Which of 12 crystals of four elements has a minimum optical phonon frequency of 116.8 cm⁻¹, within 3.0 cm⁻¹? We calculate the minimum optical phonon frequency one candidate at a time with PBEsol in the unnamed plane-wave code. Earlier calculations give the bulk modulus of each candidate, listed below.

| candidate | structure | bulk modulus (GPa) |
|---|---|---|
| TiV2CN2 | P-6m2 | 302.9 |
| Al3GaInN5 | R3m | 180.5 |
| Al6SbAs4P | P3m1 | 70.0 |
| Li2GaInS4 | I-4 | 42.9 |
| Si3Ge2SnN8 | C2/m | 254.7 |
| TiAlMoC | P-3m1 | 173.3 |
| LaSc2RuO6 | R3 | 159.3 |
| Y6AlGaN8 | C2/m | 178.9 |
| VWSi2Ge2 | P4/mmm | 186.9 |
| Sc2AlInN4 | R-3m | 212.9 |
| LiTaCu2Te4 | P-42m | 20.2 |
| LiCSN | R3m | 15.8 |

In earlier results for crystals of four elements, candidates with a higher bulk modulus were mostly those with a higher minimum optical phonon frequency. This informs which one we try next.

We start with LiCSN, which gives 98.8 cm⁻¹.

The result is below the target. Next is Li2GaInS4, with a higher bulk modulus of 42.9 GPa, giving 94.9 cm⁻¹.

The result for Li2GaInS4 breaks the rule of thumb, a reminder that the bulk modulus is not the only factor. The search continues. Since the value falls short, we try Al6SbAs4P, whose bulk modulus is higher at 70.0 GPa. It gives 37.9 cm⁻¹.

For Al6SbAs4P, the value went the wrong way despite its bulk modulus, which shows that other factors matter too. The search goes on. Since the value falls short, we try Si3Ge2SnN8, whose bulk modulus is higher at 254.7 GPa. It gives 118.3 cm⁻¹.

This is the crystal we were after, which completes the search.